Which of the films that contain titanium reaches a given density of states near the Fermi level

This part of the data set asks which of 10 films that contain titanium has a density of states near the Fermi level of 1.265 states/eV per atom, within 0.030 states/eV per atom. The density of states near the Fermi level is calculated for one candidate at a time with PBEsol in VASP 6.6.1.

Listed below is the mean nearest-neighbour distance for each candidate, known from calculations carried out earlier.

```
candidate        crystal structure                    film  mean nearest-neighbour distance (Å)
TiFe(110)                CsCl type                  16.5 Å                                 2.48
TiAlN2(11-20)                 P3m1                   4.7 Å                                 1.86
TiNi2W(110)                 P4/mmm                   5.6 Å                                 2.55
Ti2CuAu(110)                  P4mm                   6.8 Å                                 2.60
ZrTi(100)                     Pmmn                  10.7 Å                                 2.85
TiTaRu2(110)                P4/mmm                   6.5 Å                                 2.63
TiAl(101)                   P4/mmm                   9.2 Å                                 2.75
Hf3Ti2Si10(001)                  –  9 Å, Ti at the surface                                 2.49
Ti2AlMo(110)               Heusler                   4.4 Å                                 2.57
TiSi(100)                     Cmmm                  10.9 Å                                 2.61
```

The choice of candidates is guided by earlier results for films that contain titanium. In these, a larger mean nearest-neighbour distance has mostly come with a higher density of states near the Fermi level.

The search begins with ZrTi(100), which gives 1.302 states/eV per atom. To bring the result down, the search picks a crystal with a smaller mean nearest-neighbour distance: TiTaRu2(110) (2.63 Å). It gives 0.784 states/eV per atom. A linear estimate from the last two results places the target near a mean nearest-neighbour distance of 2.83 Å. The closest remaining candidate is TiAl(101), at 2.75 Å. It gives 1.256 states/eV per atom. This crystal meets the target of 1.265 states/eV per atom, which ends the search.